The question is at which biaxial strain in its plane the minimum direct gap of TlI (single layer) reaches 2.74 eV, within 0.01 eV. I answer it with PBE calculations in GPAW 26.7.0. The available runs cover 0, +0.5, +1 and +2 %, with nothing in between.

The first run, at 0 %, gives 2.72 eV. A value below the target came from the very first run, which used an extreme setting. Only the settings on the opposite side are left, and +0.5 % is tried next, giving 2.74 eV. With 2.74 eV at +0.5 %, the target is met after two runs.